## Picking a candidate from crystals that contain antimony by band gap

We are looking among 8 crystals that contain antimony for one with a band gap of 0.741 eV, give or take 0.050 eV. Candidates are calculated one by one with HSE06@PBE in GPAW 26.7.0. The crystal structures had been relaxed beforehand with PBE. Here is the known mean atomic mass for every candidate.

```
candidate          mean atomic mass (u)
Al2Ga4Sb3P3 (Cm)                     66
K4AgAuBiSb (Cm)                      99
Al2SbP (Cm)                          52
Cs3KAg2Sb2 (Pm)                     112
HfZnSb2 (R3m)                       122
CaSb2O6 (P-31m)                      42
Al7SbAs3P3 (P1)                      45
Al5GaSb2As3P (Pm)                    59
```

Earlier work on crystals that contain antimony gives a useful rule of thumb: higher mean atomic mass, mostly smaller band gap. That is what steers the next pick. For the first candidate, Al5GaSb2As3P, the band gap is 1.209 eV. Too high. Next is Al2Ga4Sb3P3, whose mean atomic mass is higher at 66 u, and it gives 0.717 eV. Done. Al2Ga4Sb3P3 gives 0.717 eV, close enough to 0.741 eV, and it took two runs.